The aim here is to find the biaxial strain in the plane normal to [111] at which BP (zinc blende) attains a minimum direct gap of 3.26 eV, to within 0.02 eV. The minimum direct gap is computed with r2SCAN in the unnamed plane-wave code. No settings other than 0, +0.42, +0.83, +1.25, +1.67, +2.08 and +2.5 % were considered in the runs.

The search opens with a run at 0 %, which gives 3.60 eV. A value that is too high at the very end of the range leaves only one direction open. The search accordingly moves to +0.42 %, where the result is 3.54 eV. A straight line through the last two runs reaches the target at about +2.38 %. The nearest available setting is +2.5 %, which gives 3.26 eV. The value falls within the tolerance, and the search stops here, having used three runs.

For reference, all of these runs are collected in the following table in the order they were made.

| strain (%) | minimum direct gap (eV) |
|---|---|
| 0 | 3.60 |
| 0.42 | 3.54 |
| 2.5 | 3.26 |